Screening crystals that contain tungsten for a target formation energy

Calculations with PBEsol in VASP are run on one candidate at a time to find which of 11 crystals that contain tungsten has a formation energy of -1.554 eV/atom, within 0.030 eV/atom. The table sets out the mean nearest-neighbour distance of every candidate, as known from earlier calculations.

```
candidate  structure  mean nearest-neighbour distance (Å)
NbW2Mo2         Fmm2                               2.7157
Ti3Al11W2       P4mm                               2.7169
WMo3N4         P-3m1                               2.1486
TiWSiC           R3m                               2.2358
Hf2W3Si10       C2/m                               2.6151
Ga12W           Im-3                               2.7444
TaW2N3         P-62c                               2.1899
HfTa2W2C5       C2/m                               2.1778
WMo2            C2/m                               2.7161
IrWMoO9         P4mm                               1.8871
TiAl4W          Amm2                               2.6706
```

In crystals that contain tungsten, as earlier results show, a higher formation energy mostly accompanies a larger mean nearest-neighbour distance. The search uses this as a guide.

A first calculation, for Ti3Al11W2, gives -0.289 eV/atom. That is too high. The next candidate has a smaller mean nearest-neighbour distance: IrWMoO9 (1.8871 Å), which gives -1.551 eV/atom. The result is close enough to the target, and the search among crystals stops here.